A search was made for the strain along [001] under uniaxial stress that brought the uniaxial stress of Be4CdTe5 (I-4m2) to 1.1 GPa, within 0.1 GPa, using calculations with r2SCAN in the unnamed plane-wave code. Runs were possible only at the following settings: -1.6, -0.8, +0.8 and +1.6 %.

The initial setting was +0.8 %, for which 0.6 GPa was obtained. The current value was too low, and because more stretching needs more tensile stress, the search turned to the side this implied. At +1.6 % the result was 1.1 GPa. The value was within the tolerance, so the search concluded after two runs.